Which shear strain between [0001] and [1-100] gives GaInO3 (R32) a mean nearest-neighbour distance of 2.0268 Å, within 0.0009 Å? This is determined with MACE-MPA-0+D3(BJ) in MACE. Calculations can be run at 0, +1.5, +3 and +4.5 % only.

At 0 % the result is 2.0389 Å. Run one, at the limit of the range, gave too high a value, which leaves the settings on one side. Of these, +1.5 % is next and yields 2.0329 Å. A straight line through the last two runs reaches the target at about +3.0 %. The nearest available setting, +3 %, gives 2.0269 Å. That is close enough to the target, so the search stops here.

All runs described above are listed below in the order in which they were made.

| strain (%) | mean nearest-neighbour distance (Å) |
|---|---|
| 0 | 2.0389 |
| 1.5 | 2.0329 |
| 3 | 2.0269 |